**Screening crystals that contain platinum for a specified band gap**

Which of 11 crystals that contain platinum has a band gap of 1.399 eV, within 0.100 eV? The band gap is calculated with HSE06@PBE in GPAW 26.7.0, one candidate at a time. The structures used here were relaxed with PBEsol in advance. The candidates and their known mean atomic mass are as follows.

```
candidate       structure  mean atomic mass (u)
YPtSb        half-Heusler                   135
Na2PtH6             Fm-3m                    27
PtSn3SeS7             R3m                    71
Cs2PtH6             Fm-3m                    52
HgPtO2             P2_1/c                   107
Cs2PtI3Cl            Amm2                   125
CdPtCl6               R-3                    65
PtSnS               P2_13                   115
CsRbPtCl6           F-43m                    70
Cs2Pt3Se2S2          Fmm2                   119
RbNaPtI6            F-43m                   118
```

Among crystals that contain platinum, those with a higher mean atomic mass have mostly had a smaller band gap in earlier results, and the search uses this. First candidate: CdPtCl6. Its band gap comes out as 2.678 eV. This is too high, so the next candidate has a higher mean atomic mass: HgPtO2, with 107 u. It gives 1.324 eV. That is close enough to the target, and this crystal is the one looked for.